We search among 11 crystals that contain magnesium for a crystal with a minimum direct gap of 2.067 eV, within 0.070 eV. We calculate the minimum direct gap for one candidate at a time with PBEsol in VASP 6.6.1.

The table below gives the volume per atom of every candidate from earlier calculations.

```
candidate     structure  volume per atom (Å³)
MgCdS2            I-42d                 23.60
MgZnO2           Pna2_1                 11.86
MgCd5SeS5            Cm                 24.97
Mg2Cd4Te3S3        P3m1                 28.64
MgBeHg2Te4         P3m1                 31.16
Mg4Pb4SeS7           Cm                 26.87
MgZn7Te8             Pm                 28.65
Mg4Te3Se          P-6m2                 24.41
Mg2Cd2SiGeO8       Imm2                 11.04
Mg2GaIn3O8         R-3m                 12.23
MgCdSe2            R-3m                 21.38
```

The choice of candidates follows a trend seen in earlier results for crystals that contain magnesium. In these, a larger volume per atom usually comes with a smaller minimum direct gap.

We start with MgBeHg2Te4 and obtain a minimum direct gap of 0.238 eV. The value falls short of the target. We therefore choose MgZnO2, whose volume per atom is smaller at 11.86 Å³, and obtain 2.063 eV. This crystal is therefore the one we look for, and the search ends.